# Screening crystals that contain carbon for a target density

We sought, among 16 crystals that contain carbon, a crystal with a density of 3.40 g/cm³ to within 0.40 g/cm³. Candidates were calculated one after another with MACE-MPA-0 using MACE. The known values of the mean atomic mass for the candidates are given in the following table.

| candidate | structure | mean atomic mass (u) |
|---|---|---|
| Si6GeC5 | P31m | 25 |
| NbMoC | P4/nmm | 67 |
| Ti2Si3Sn2C3 | R3m | 45 |
| HfNbC2 | Fd-3m | 74 |
| AlC | P6_3/mmc | 19 |
| TiPb2C3 | P3m1 | 83 |
| TaNb3C4 | C2/m | 63 |
| GeSn3C4 | P-43m | 60 |
| Ti3VC2N2 | R-3m | 31 |
| TaSiC2 | R3m | 58 |
| ScAl3C3 | P6_3/mmc | 23 |
| VC | rock salt | 31 |
| SiC3O8 | C2 | 16 |
| ZrTiC2 | Pmmn | 41 |
| HfTaWC | P-6m2 | 139 |
| NbWCN | Pmm2 | 76 |

Among crystals that contain carbon, a higher mean atomic mass has mostly been found together with a higher density in earlier results, and the selection of candidates was guided accordingly.

The calculation for ZrTiC2, taken first, gives 5.72 g/cm³. Since the result is too high, AlC, whose mean atomic mass is lower at 19 u, was calculated next, giving 2.87 g/cm³. A straight line through the two most recent results meets the target at a mean atomic mass near 23 u. The nearest remaining candidate, ScAl3C3 with 23 u, gives 3.31 g/cm³. This crystal thus satisfies the target of 3.40 g/cm³ within the tolerance and is the one sought.